## MgZrTiO5 (Amm2): shear strain between [100] and [010] required for a given effective hole mass

This report covers a search for the shear strain between [100] and [010] that gives MgZrTiO5 (Amm2) an effective hole mass of 3.143 mₑ within 0.005 mₑ, based on r2SCAN calculations in VASP. Only 0, +1.5, +3 and +4.5 % are available as settings for the runs.

The initial calculation is made at +3 % and returns 3.193 mₑ. The result lies above the target. A second run at +4.5 % is made to find the direction and yields 3.262 mₑ. A straight line through the last two runs reaches the target at about +1.9 %. The nearest available setting, +1.5 %, gives 3.153 mₑ.

Correct direction, insufficient step. Continuing to 0 % gives 3.140 mₑ. The search ends here, since the result is close enough to the target. Total: four runs. From the runs, the setting for exactly 3.143 mₑ is estimated by interpolation at about +0.35 %.

For reference, the following table gives every run made so far, in chronological order.

```
strain (%)  hole mass (mₑ)
3                    3.193
4.5                  3.262
1.5                  3.153
0                    3.140
```